**Screening barium vacancies by defect formation energy**

The task is to find, among 11 barium vacancies, one with a defect formation energy of 11.472 eV, to within 0.200 eV. Each candidate needs its own PBEsol calculation in GPAW.

Previous calculations supply the outward shift of the neighbours of all candidates, listed below.

| candidate | crystal structure | defect | mean outward shift of neighbours (Å) |
|---|---|---|---|
| BaIr2B2 | I4/mmm | Ba vacancy, cell of 24 atoms | -0.01 |
| BaClF | P4/nmm | Ba vacancy, cell of 23 atoms | 0.23 |
| BaBr2 | Pnma | Ba vacancy, cell of 23 atoms | -0.09 |
| Ba3Ge4 | Cmmm | Ba vacancy (site 2 of 5), cell of 27 atoms | 0.00 |
| KBaNa4 | P-6m2 | Ba vacancy, cell of 35 atoms | 0.01 |
| BaLi4P2 | I4_1/amd | Ba vacancy, cell of 27 atoms | 0.01 |
| BaCu4As2 | R-3m | Ba vacancy, cell of 27 atoms | -0.01 |
| Ba2SiGe | Amm2 | Ba vacancy (next to 8 Ba, 4 Ge and 3 Si), cell of 27 atoms | -0.02 |
| BaAlGe | P-6m2 | Ba vacancy, cell of 23 atoms | 0.02 |
| BaSrPI | R3m | Ba vacancy, cell of 27 atoms | 0.13 |
| BaAl4 | I4/mmm | Ba vacancy, cell of 24 atoms | -0.02 |

Earlier results for barium vacancies show that a larger outward shift of the neighbours mostly goes with a higher defect formation energy. We use this to choose the next candidate.

For the Ba vacancy in Ba2SiGe, the first candidate, you obtain 2.142 eV. Since the value falls short of the target, the Ba vacancy in BaClF comes next, with a larger outward shift of the neighbours of 0.23 Å. It gives 11.410 eV. That matches the target of 11.472 eV, and the search ends after two runs.